The volume per atom of HfMo3N4 (P-3m1) as a function of biaxial strain in the (0001) plane

Calculations with PET-OMAD-S in UPET 0.3.1 are used to answer one question: at which biaxial strain in the (0001) plane does HfMo3N4 (P-3m1) reach a volume per atom of 9.608 Å³, within 0.030 Å³? The available settings are limited to -4.5, -3, -1.5 and 0 %. Other settings cannot be computed.

Our first run is at 0 %. It yields 10.213 Å³. Here the result is too high. Since stretching a crystal usually gives it more volume, we can tell where to look rather than guess. The next run uses -1.5 %, and it yields 10.007 Å³. From the last two points, a straight line predicts the target at roughly -4.4 %. At -4.5 %, the nearest available setting, we get 9.590 Å³. That value is near enough to the target, so we stop after three runs.